# Identifying a candidate with the required mean nearest-neighbour distance among crystals that contain iron

Which of 14 crystals that contain iron has a mean nearest-neighbour distance of 2.588 Å, within 0.020 Å? To answer this, candidates are calculated one after another using MS2 in VASP 6.6.1.

For each candidate, the mean atomic mass is available in advance, as follows.

\begin{tabular}{lrr}
\hline
candidate & structure & mean atomic mass (u) \\
\hline
V6FeNi & Pm-3 & 52.5 \\
FePd & R-3m & 81.1 \\
FeNi & R-3m & 57.3 \\
V6FeAu & Pm-3 & 69.8 \\
BaFeO3 & cubic perovskite & 48.2 \\
FePd & P4/mmm & 81.1 \\
BaFe2As2 & I4/mmm & 79.8 \\
LaFe4P12 & Im-3 & 43.2 \\
FeSi & P2\_13 & 42.0 \\
FeMo2 & P-3m1 & 82.6 \\
Fe5Co3NiPt & P4mm & 71.0 \\
FePb & P2\_13 & 131.5 \\
FeMo2 & CdI2 type & 82.6 \\
Zr2Fe & I4/mcm & 79.4 \\
\hline
\end{tabular}

Previous results show a tendency, within crystals that contain iron, for a higher mean atomic mass to go with a larger mean nearest-neighbour distance. This informs the order in which candidates are examined. Starting with FeNi gives a mean nearest-neighbour distance of 2.484 Å. The result lies below the target. The next choice, V6FeAu, has a higher mean atomic mass of 69.8 u and gives 2.371 Å. The rule of thumb fails for V6FeAu, whose result lies further from the target, so the mean atomic mass cannot be all that matters. The search continues from here. Since the result is below the target, FeMo2 (P-3m1) is chosen next for its higher mean atomic mass of 82.6 u. Its result is 2.594 Å. This is the crystal that was sought, and the search ends here.